## Share of Pt replaced by Ni and the linear thermal expansion coefficient at 300 K of TiPtGe (half-Heusler)

Search log for TiPtGe (half-Heusler): which share of Pt replaced by Ni gives a linear thermal expansion coefficient at 300 K of 7.5 ×10⁻⁶/K, with a tolerance of 0.1 ×10⁻⁶/K? Each point is a PBEsol calculation in VASP 6.6.1. Of all possible settings, only 0, 25, 50, 75 and 100 % can be used in a run.

Run 1, at 75 %, comes out at 7.8 ×10⁻⁶/K. The value lies above the target. Since one run cannot tell which direction helps, a second is made at 50 %, with 7.5 ×10⁻⁶/K. Close enough to 7.5 ×10⁻⁶/K. Done after two runs.